**Mean nearest-neighbour distance of AlAs (zinc blende) as a function of share of As replaced by P**

Below, the share of As replaced by P is varied for AlAs (zinc blende) until its mean nearest-neighbour distance lies within 0.005 Å of 2.435 Å. The calculations were done in VASP 6.6.1 with LAK. Results can be looked up for the settings 0, 25, 50, 75 and 100 %, but not for any intermediate setting.

A first calculation at 0 % yields 2.482 Å.

The first run was made at an extreme setting, and the result was above the target. Only one side of the range is left to try. With 25 % the value is 2.433 Å.

At 25 % we get 2.433 Å, which is close enough to 2.435 Å. The search is finished after two runs.

An interpolation between the runs suggests that exactly 2.435 Å corresponds to about 24.0 %.